The question was at which strain along [100] under uniaxial stress the mean nearest-neighbour distance of Si3GeSnC3 (Pmm2) reaches 2.0305 Å, within 0.0007 Å. We answered it with PBE calculations in VASP. The possible settings were -3, -1.5, 0, +1.5 and +3 %, and runs were restricted to these.

The first run, at 0 %, gave 2.0285 Å. Because stretching a crystal usually moves its atoms apart and the last result was too low, the next setting followed directly: +3 %. Its run gave 2.0350 Å. A linear estimate from the last two runs gave about +0.9 %. At +1.5 %, the nearest available setting, the result was 2.0320 Å. No setting met the target. 0 % and +1.5 % are neighbours among the available settings and their results bracket 2.0305 Å, but neither was within the tolerance. The closest was +1.5 %, with 2.0320 Å. A straight line between the two results reaches the target at about +0.9 %.